## Reaching a target density in WMo5N6 (C2/m) by adjusting the strain along [001] under uniaxial stress

Using PET-MAD-S 1.6 in UPET 0.3.1, we look for the strain along [001] under uniaxial stress that brings the density of WMo5N6 (C2/m) to 10.33 g/cm³, with a tolerance of 0.01 g/cm³. The available settings are limited to 0, +1, +2 and +3 %.

Our first try is at +2 %, which gives 10.29 g/cm³.

Our current value is too low, and stretching a crystal usually lowers its density. The search therefore moves to +1 %, which gives 10.33 g/cm³. That is within the tolerance, so the search ends here.